The question here is which strain along [0001] under uniaxial stress gives YAlO3 (R-3c) a density of 5.272 g/cm³, to within 0.006 g/cm³. Calculations with PBE, run in GPAW, are used to answer it. The possible settings for a run are limited to -3.6, -2.4, -1.2 and 0 %, so the answer has to be found among these values.

Run 1 is made at 0 %. It gives 5.233 g/cm³. The present result is too low, and stretching a crystal usually lowers its density. This points to -1.2 % as the next setting. There the value comes out at 5.275 g/cm³. The deviation from the target is now within the tolerance. The search therefore ends after two runs. Between the runs, an interpolation places the exact value of 5.272 g/cm³ near -1.11 %.